Finding the right mean nearest-neighbour distance among crystals that contain germanium

Looking for a mean nearest-neighbour distance of 2.015 Å within 0.040 Å among 11 crystals that contain germanium, calculating one candidate at a time with r2SCAN in VASP. The mean atomic mass of each candidate is already known:

```
candidate	structure	mean atomic mass (u)
Ge5Te2Se3	R-3m	85.53
SiGe5Sn4	R3m	86.61
TiGeN2O	Cc	32.90
Mo2Si3Ge	Amm2	58.13
Hg2Ge	antifluorite	157.94
GeSn	R-3m	95.67
SrGeH2O4	I-42d	28.28
SiGe	I2_12_12_1	50.36
Ti2Mo2Si5Ge3	Amm2	53.83
ZnGeO3	Amm2	37.20
La2MgGeO6	P4/mmm	47.07
```

Among crystals that contain germanium, a higher mean atomic mass mostly goes with a larger mean nearest-neighbour distance in earlier results. We use that to guide the choice.

First candidate: Ge5Te2Se3, with a mean nearest-neighbour distance of 2.857 Å. Too high, so we chose SrGeH2O4, with a lower mean atomic mass of 28.28 u. It gives 1.451 Å. Going by a linear estimate, the target sits at a mean atomic mass of about 51.25 u. We ran SiGe (50.36 u), the closest left, and got 2.382 Å. Drawing a straight line through the two latest points suggests a mean atomic mass near 41.66 u. So next is ZnGeO3 (37.20 u): 1.801 Å. Linear estimate: a mean atomic mass of about 42.05 u. The nearest remaining candidate is La2MgGeO6 at 47.07 u, which gives 2.038 Å. That settles it: this is the crystal we were looking for.